Finding the pressure at which Cd3Te2Se (Imm2) reaches a target lattice parameter b

Calculations with PBEsol in VASP 6.6.1 were used to determine the pressure at which Cd3Te2Se (Imm2) attains a lattice parameter b of 13.32 Å, within 0.03 Å. Within this study, runs can be made at 0, 2, 4 and 8 GPa and at no other setting.

The first run, at 0 GPa, gives 13.50 Å. At this stage the result was too high. It is known that pressure usually shortens the lattice parameters, so 4 GPa was chosen next, giving 13.18 Å.

The linear estimate from the last two runs is about 2.2 GPa. Choosing the nearest setting, 2 GPa, gives 13.32 Å. This lies within the tolerance, and the search for 13.32 Å ended after three runs.